# Which thickness of a film with (110) faces gives the target mean nearest-neighbour distance for TiC (rock salt)

To find out which thickness of a film with (110) faces brought the mean nearest-neighbour distance of TiC (rock salt) to 2.132 Å (within 0.004 Å), I did a series of calculations in Quantum ESPRESSO 7.5 with PBE. The set of settings open to calculation was 6.1, 10.7, 15.3 and 19.9 Å, and nothing else.

The starting point was 6.1 Å, and the run there gave 2.031 Å. The result from the first run, made at an end setting, was too low. Because no setting existed past that end, the search could only continue in one direction, and 10.7 Å gave 2.120 Å. The last step had gone the right way but not far enough, so the next run was at 15.3 Å, further on. It gave 2.124 Å. That moved in the right direction but fell short, so I went further, to 19.9 Å, which gave 2.133 Å. That met the target: at 19.9 Å the value was 2.133 Å, against 2.132 Å, after four runs in total.